Runs with PET-OMAD-S in UPET determine the share of Zr replaced by Sc at which ZrB2 (P6/mmm) has a Young's modulus of 446 GPa, within 5 GPa. Only the settings 0, 33.3, 66.7 and 100 % are available for this search.

At 0 %, the first calculation gives 463 GPa. The first result, from a setting at the end of the range, lies above the target. The remaining settings all lie on one side, and the search picks 66.7 % from them. This run returns 432 GPa. A straight line through the two latest results meets the target near 37 %. The closest available setting is 33.3 %, which gives 458 GPa. The settings 33.3 % and 66.7 % are neighbours, and the target of 446 GPa lies between their results, but neither result falls within the tolerance. The closest is 33.3 %, with 458 GPa. A straight line between the two results reaches the target at about 49 %.